Calculations with HSE06@PBE in GPAW 26.7.0 are used to search 8 films with (11-20) faces that contain antimony for an electron affinity of 2.124 eV, within 0.030 eV. One candidate is calculated at a time. All crystal structures had been relaxed with LDA before the present calculations were made. Values of the band gap from earlier calculations are available for all candidates and are tabulated below.

| candidate | crystal structure | film | band gap (eV) |
|---|---|---|---|
| GaBSbAs(11-20) | R3m | 7.6 Å | 1.15 |
| Li3Sb(11-20) | P6_3/mmc | 11.4 Å | 1.17 |
| InAlSb2(11-20) | R3m | 11.1 Å | 1.03 |
| Al2Ga2In2SbAs5(11-20) | – | 8 Å, Sb at the surface | 1.57 |
| AlGa2Sb3(11-20) | P3m1 | 8.6 Å | 1.13 |
| BaCa2Sb2(11-20) | P-3m1 | 5.1 Å | 1.82 |
| GaAlSb2(11-20) | R3m | 8.6 Å | 1.14 |
| LiZnSb(11-20) | P6_3mc | 4.3 Å | 1.39 |

Among films with (11-20) faces that contain antimony, a larger band gap has in earlier results mostly gone with a smaller electron affinity. The choice of candidates is guided accordingly.

A first calculation, for AlGa2Sb3(11-20), gives 3.799 eV. With the result too high, a candidate with a larger band gap is selected, namely BaCa2Sb2(11-20) at 1.82 eV. It yields 2.131 eV. The crystal sought has thus been found after two runs.